Find the pressure for which the density of CdF2 (fluorite) equals 6.970 g/cm³, within 0.030 g/cm³. The calculations use r2SCAN and run in GPAW. Calculations are available only at 0, 4, 8 and 12 GPa.

We start at 0 GPa. The result is 6.397 g/cm³. The value so far is too low. We know that pressure raises the density. So the next setting is 4 GPa, on the side this points to. It gives 6.607 g/cm³. Fit a straight line to the last two points. The target falls at about 10.9 GPa. So the next run is at 12 GPa. It gives 6.953 g/cm³. That is within the tolerance, and no further run is needed.